Which of the crystals that contain silver has the wanted elastic constant C12

Goal: an elastic constant C12 of 136.22 GPa, to within 3.00 GPa. The candidates are 14 crystals that contain silver. PET-OMat-S calculations in UPET 0.3.1 are run for one at a time.

From earlier calculations, we already have the formation energy for each candidate:

```
candidate	formation energy (eV/atom)
AgGaS2 (I-42d)	-0.52
Ag3Au2Bi (R32)	0.03
TiGa2Ag (P4/mmm)	-0.28
FeAgP (P-62m)	0.34
VAg8 (I4/mmm)	0.14
CuAgPt (P3m1)	-0.05
GaCu2Ag (F-43m)	0.03
NaLiAg2Se2 (P4mm)	-0.62
LaZnAg (P-6m2)	-0.35
NiAgSn (I4/mmm)	-0.01
Ni2AgSn (F-43m)	0.09
InAgAuPd (P3m1)	-0.11
InAg6Sn (P4/mmm)	-0.03
Co5NiAg6 (P3m1)	0.29
```

We can use a trend here. Earlier results for crystals that contain silver show that the elastic constant C12 is mostly higher where the formation energy is higher. This points to the next candidate.

Candidate one is InAgAuPd. Its calculated elastic constant C12 is 73.38 GPa. The value is below the target. Next is CuAgPt, with a higher formation energy of -0.05 eV/atom. It gives 114.75 GPa. A straight line through the last two results puts the target at a formation energy of about -0.02 eV/atom. Of those left, InAg6Sn comes nearest, at -0.03 eV/atom. It gives 70.04 GPa. This goes against the rule of thumb. InAg6Sn moved the result away from the target. Other factors matter besides formation energy. The search continues. To raise the value, the next candidate is Ag3Au2Bi, with a higher formation energy of 0.03 eV/atom. It gives 74.73 GPa. Too low. We move to a higher formation energy and pick Ni2AgSn (0.09 eV/atom). The result is 136.12 GPa. The result matches 136.22 GPa within the tolerance. The search among the crystals stops here.